This search asks which biaxial strain in the (0001) plane gives CoCuSi4 (R-3m) a volume per atom of 14.18 Å³, to within 0.04 Å³. Each step is a PET-MAD-S 1.6 calculation in UPET. Each candidate setting must come from this list: 0, +1.5, +3 and +4.5 %.

A first calculation at 0 % yields 13.48 Å³.

So far the result is too low, and physics points the way: stretching a crystal usually gives it more volume. The search therefore tries +1.5 % and obtains 13.66 Å³.

A straight line through the last two runs reaches the target at about +5.8 %. The nearest available setting is +4.5 %, and it gives 14.19 Å³.

That meets the target of 14.18 Å³ within the tolerance, so no further runs are needed.